Using PBE in VASP, I looked for the biaxial strain in the (0001) plane at which the density of TiMoN2 (P-3m1) equals 7.042 g/cm³ to within 0.008 g/cm³. I could only run the calculations at 0, +0.5, +1 and +1.5 %, so the answer has to come from those settings.

My first run, at 0 %, gives 7.205 g/cm³. So far the value was too high. It is well established that stretching a crystal usually lowers its density, so the next setting to try was +0.5 %, and it gave 7.150 g/cm³. A straight line through the last two runs reaches the target at about +1.48 %. The nearest setting available is +1.5 %, and it gives 7.042 g/cm³. This falls within the tolerance, and I stopped there.

I have gathered all of these runs in the table that follows, listed in the order I ran them.

\begin{tabular}{lr}
\hline
strain (\%) & density (g/cm³) \\
\hline
0 & 7.205 \\
0.5 & 7.150 \\
1.5 & 7.042 \\
\hline
\end{tabular}